**Searching crystals of space group Amm2 that contain boron for a wanted density of states near the Fermi level**

The task is to find, among 15 crystals of space group Amm2 that contain boron, a crystal whose density of states near the Fermi level is 0.276 states/eV per atom to within 0.020 states/eV per atom. The density of states near the Fermi level is computed with r2SCAN in VASP, one crystal after another. The crystal structures had been relaxed with PBEsol before these calculations. The mean atomic mass is already known for every candidate and is listed below.

```
candidate   mean atomic mass (u)
CuRuBC                     46.86
Al2B2AsN3                  24.07
VMnAl2B2                   30.24
FeCuBC                     35.55
Ti3Ga2Cu3B                 53.83
VCr3B3C                    31.42
FeNiB2                     34.04
CoCuBC                     36.33
In2B2PN3                   40.53
NiCuBC                     36.27
Al2B2SbN3                  29.92
Ti3Ga2Pt3B                 97.68
CoNiB2                     34.81
Ti3Ga2Ni3B                 52.22
Ti3Ga2Pd3B                 68.12
```

Earlier results for crystals of space group Amm2 that contain boron show that those with a higher mean atomic mass mostly have a higher density of states near the Fermi level. We use this to decide which candidate to try next.

1. The first candidate is Ti3Ga2Pd3B, and its density of states near the Fermi level comes out as 0.651 states/eV per atom.
2. The value exceeds the target. Next is VCr3B3C, with a lower mean atomic mass, namely 31.42 u. The calculation gives 0.605 states/eV per atom.
3. The value exceeds the target, so Al2B2AsN3, with a lower mean atomic mass of 24.07 u, comes next and gives 0.115 states/eV per atom.
4. A straight line through the last two results puts the target at a mean atomic mass of about 26.49 u. Of the crystals left, Al2B2SbN3 comes nearest (29.92 u), and it gives 0.160 states/eV per atom.
5. As the value falls short of the target, the next candidate is chosen with a higher mean atomic mass. This is VMnAl2B2 (30.24 u), which yields 0.277 states/eV per atom.

We have found the crystal we were looking for, after five runs.